**Screening crystals of space group I-4m2 for a target longitudinal speed of sound**

Search among 10 crystals of space group I-4m2 for a longitudinal speed of sound of 3.2 km/s, within 0.2 km/s. Method: SevenNet-0 in SevenNet 0.13.0, one candidate per run. Known mean atomic mass for all candidates:

| candidate | mean atomic mass (u) |
|---|---|
| Mg2Cu3O5 | 32 |
| LaTaSi2O8 | 42 |
| CoNiCuRu | 71 |
| LuTaSiGeO8 | 49 |
| ZrSiGeSnO8 | 37 |
| ScAl2N3 | 23 |
| NbSi2BiO8 | 41 |
| La3Si2N3O4 | 48 |
| In5Sb2P3 | 91 |
| InAu2Pd | 154 |

Guide for the choice: in earlier results on crystals of space group I-4m2, those with a higher mean atomic mass mostly had a lower longitudinal speed of sound.

Starting with LuTaSiGeO8, the calculation gives 6.5 km/s. A candidate with a higher mean atomic mass should bring the value down. The next one is InAu2Pd, whose mean atomic mass is 154 u, and it gives 3.2 km/s. This crystal satisfies the search for 3.2 km/s. Total: two runs.